We seek a crystal with a band gap of 0.622 eV, within 0.100 eV, among 13 crystals of space group Pm. Each candidate is calculated in turn with PBEsol, using VASP.

The starting point is the formation energy of each candidate, taken from earlier calculations. The table lists them.

```
candidate,formation energy (eV/atom)
Zn2Pb2TeSe3,-0.4544
V2Pd3PtGe2,-0.3244
Al5GaN6,-1.3502
Ni2Cu3AgSn2,-0.0486
NaZrAl4,0.0024
AlGa5As6,-0.3331
Al3BAs2P2,-0.2882
MgMnCd2S4,-0.7678
Nb3Pt4WSi4,-0.7383
AlGaIn6P8,-0.2450
La2Br3Cl3,-2.3489
TiNi2PdSi4,-0.5186
Y3Sc2InN6,-1.5728
```

Earlier work on crystals of space group Pm links the formation energy to the band gap inversely. Where the formation energy is higher, the band gap mostly falls. This guides the selection.

The calculation begins with Al3BAs2P2 and yields 0.444 eV. The value falls short of the target, so the search moves to a lower formation energy. The next candidate, AlGa5As6, has -0.3331 eV/atom. It yields 0.600 eV. This crystal meets the target of 0.622 eV within the tolerance. Two runs were needed in total.